At which biaxial strain in the (001) plane does the volume per atom of Sr2HfTiO6 (Amm2) reach 13.014 Å³, within 0.020 Å³? Calculations with MACE-MPA-0+D3(BJ) in MACE 0.3.16 answer this. Calculations are available only at the following settings: -2.4, -1.6, -0.8 and 0 %.

The search begins at -2.4 %, with a result of 12.768 Å³.

The value so far is too low. Since stretching a crystal usually gives it more volume, the next run moves to -1.6 %, which gives 12.896 Å³.

The last two runs, joined by a straight line, point to about -0.86 %. The run at -0.8 %, the nearest setting, gives 13.026 Å³.

The search is complete, since the result now meets the target of 13.014 Å³ within the tolerance. It used three runs.